For W3MoTe2Se6 (P3m1), we want the biaxial strain in the (0001) plane that gives an effective hole mass of 1.219 mₑ within 0.020 mₑ. Calculations with GLLB-SC in GPAW settle this. The crystal structures were relaxed beforehand with PBE+D3(BJ). Runs are possible only at the following settings: -1.5, -0.75, 0, +0.75 and +1.5 %.

We start at 0 % and obtain 1.007 mₑ. This is too low, and one run does not tell us which way to go. A second run at +1.5 % gives 0.889 mₑ. The result moved further from the target. Going the other way, to -0.75 %, gives 1.100 mₑ. A straight line through the two latest results hits the target at about -2.02 %. The closest setting is -1.5 %, with a result of 1.214 mₑ. That is within the tolerance, which ends the search after four runs.